The task in this entry is to find the pressure at which the mean nearest-neighbour distance of AlBN2 (P3m1) comes to 1.6215 Å, with a tolerance of 0.0020 Å. I use PBEsol in VASP. Calculations can be done at 0, 4, 8 and 16 GPa and at no other settings.

The first run, at 0 GPa, gives 1.6413 Å. I next try 4 GPa, because the current value is too high and pressure usually brings the atoms closer together. The run gives 1.6342 Å.

From the last two runs, a straight line points to about 11.2 GPa. At 8 GPa, the nearest available setting, the result is 1.6276 Å. That moved toward the target without reaching it. I continue in the same direction to 16 GPa and get 1.6152 Å. No available setting meets the target. The neighbouring settings 8 GPa and 16 GPa give results on either side of 1.6215 Å, and neither is close enough. I report 8 GPa as the closest, with 1.6276 Å, and estimate by linear interpolation that the target would be reached at about 11.9 GPa.